The task is to find the biaxial strain in the (11-20) plane at which CsLaS2 (R-3m) has a density of 4.47 g/cm³, within 0.01 g/cm³. Calculations with PBEsol, run in VASP 6.6.1, provide the answer. The available runs cover -0.8, 0, +0.8 and +1.6 % and nothing in between.

The first run, at 0 %, gives 4.42 g/cm³.

The value so far is too low. Since stretching a crystal usually lowers its density, the next setting to try is -0.8 %, which gives 4.47 g/cm³.

This result falls inside the tolerance, and the search stops here.